The aim here is to find the biaxial strain in the (001) plane that gives KLaSn2O6 (I-42m) a minimum direct gap of 1.89 eV, within 0.02 eV. I ran the calculations with PBEsol in Quantum ESPRESSO. The available settings are -2.25, -1.5, -0.75 and 0 %. No runs are possible between or beyond these values.

The search began at 0 %, with a result of 1.70 eV. The first run, made at the limit of the available settings, produced a value that was too low. All remaining candidates therefore lay on one side of it, and of these I took -1.5 %, which gave 1.90 eV. Since this lies within the tolerance, no further runs were needed. The search took two runs in total.